In-plane stress of BaSi6N8 (Imm2) as a function of biaxial strain in the (100) plane

Task: find the biaxial strain in the (100) plane at which BaSi6N8 (Imm2) has an in-plane stress of 1.53 GPa (tolerance 0.40 GPa). Method: PBE, in VASP 6.6.1. Given: calculations can be carried out at -1, -0.5, +0.5 and +1 % and at no intermediate or further setting.

Starting at −1 %: −3.62 GPa. The value so far is too low. Since more stretching needs more tensile stress, the next setting is +0.5 %, on the side this indicates. It gives 1.75 GPa. This is within the tolerance, and the search ends. For exactly 1.53 GPa, interpolation between runs points to about +0.439 %.